# Screening crystals that contain magnesium for a target band gap

I looked for a band gap of 4.7 eV, within 0.1 eV, among 12 crystals that contain magnesium. Each candidate was calculated in turn, using PBEsol in VASP. The table lists the formation energy of every candidate. These values come from earlier calculations.

```
candidate             formation energy (eV/atom)
Mg2Cd2SeS3 (P3m1)                         −0.966
MgCdGe2As4 (I-4)                          −0.142
Mg3SiO (Pm-3m)                            −1.068
MgZnCd4S6 (P3m1)                          −0.768
MgCd2CoO4 (Cm)                            −1.294
LiMgP (half-Heusler)                      −0.765
Mg2NF (R3m)                               −1.520
MgHfO3 (R32)                              −3.274
MgZnO2 (I-42d)                            −2.090
MgZnGeSnO6 (R3)                           −1.936
Mg2SeS (P6_3mc)                           −1.306
Mg3Mn2Ni (P4/mmm)                          0.241
```

Earlier results help here. For crystals that contain magnesium, those with a higher formation energy mostly show a smaller band gap. So the formation energy guides the search.

1. Mg2Cd2SeS3 came first, with a result of 1.7 eV.
2. The result was below the target. So I went to a lower formation energy and chose MgHfO3 (−3.274 eV/atom). That gave 4.7 eV.

That matches 4.7 eV within the tolerance. This is the one. It took two runs.